**Search of crystals of space group R32 that contain oxygen for a given band gap**

r2SCAN calculations in VASP, one candidate at a time, seek a band gap of 2.2 eV (within 0.2 eV) among 9 crystals of space group R32 that contain oxygen.

The table gives the mean atomic mass, already known, for every candidate.

```
candidate  mean atomic mass (u)
SrTiGa2O6                    37
SrSc2TiO6                    32
Al2SnPbO6                    48
NbAg2AsO6                    48
ZrIn2PbO6                    62
KNb2CuO6                     38
SrTi2B2O7                    26
SrSc2B2O7                    26
BaAl2B2O7                    27
```

For crystals of space group R32 that contain oxygen, earlier results link a higher mean atomic mass mostly to a smaller band gap. The search uses this to choose candidates.

1. The first candidate is SrSc2TiO6, with a band gap of 2.5 eV.
2. To bring the value down, SrTiGa2O6 with a higher mean atomic mass (37 u) is calculated next: 2.2 eV.

The value falls inside the tolerance, so the search stops with this crystal.